**Finding the pressure that gives In2Ag (R3m) a chosen change in volume per atom**

The aim here is a change in volume per atom of -2.26 % for In2Ag (R3m), to within 0.10 %, by adjusting the pressure. Each trial is a calculation with PET-MAD-S 1.6 in UPET. The calculations can only be carried out at a fixed set of settings, namely 0.5, 1, 1.5 and 2 GPa.

We begin at 1.5 GPa, which gives -3.23 %.

Since the result lies below the target and one run says nothing about the trend, a second run follows at 1 GPa. The result is -2.27 %.

The target of -2.26 % has now been reached closely enough, and the search finishes after two runs.